The target is an elastic constant C11 of 132.1 GPa, within 6.0 GPa, among 16 crystals of space group F-43m that contain copper. The elastic constant C11 is obtained for one candidate at a time from MACE-MPA-0 calculations in MACE. The volume per atom of each candidate is known from earlier calculations and is listed below.

| candidate | volume per atom (Å³) |
|---|---|
| MnCoCuPb | 15.153 |
| InCu2Ag | 16.012 |
| AlNiCuRh | 12.727 |
| Cu2AuSb | 17.140 |
| Al4GaCuO8 | 9.729 |
| AlCu2Mo | 13.402 |
| InNiCu2 | 13.879 |
| Li2InCu | 15.985 |
| Mn2CuPt | 13.752 |
| AlNiCu2 | 12.036 |
| GaCoNiCu | 11.779 |
| Al4CdCuO8 | 10.332 |
| TiAlCuPt | 14.559 |
| TiAlCuIr | 14.209 |
| AlCoCuIr | 12.767 |
| InCuIr4O8 | 12.381 |

For crystals of space group F-43m that contain copper, earlier results indicate that the elastic constant C11 is mostly lower where the volume per atom is larger. The choice of the next candidate follows this. The first candidate is Li2InCu, whose elastic constant C11 comes out as 62.8 GPa. The result lies below the target. Moving to a smaller volume per atom, the next candidate is AlCu2Mo, at 13.402 Å³, and it gives 168.1 GPa. A straight line through the last two results puts the target at a volume per atom of about 14.285 Å³. Of the remaining candidates, TiAlCuIr comes nearest (14.209 Å³), and it gives 198.4 GPa. Contrary to expectation from the rule of thumb, the result for TiAlCuIr moved away from the target. The volume per atom is thus only a partial guide, and the search goes on. Since the value is too high, a candidate with a larger volume per atom follows, namely MnCoCuPb with 15.153 Å³. The calculation gives 131.4 GPa. This identifies the crystal sought, after four runs.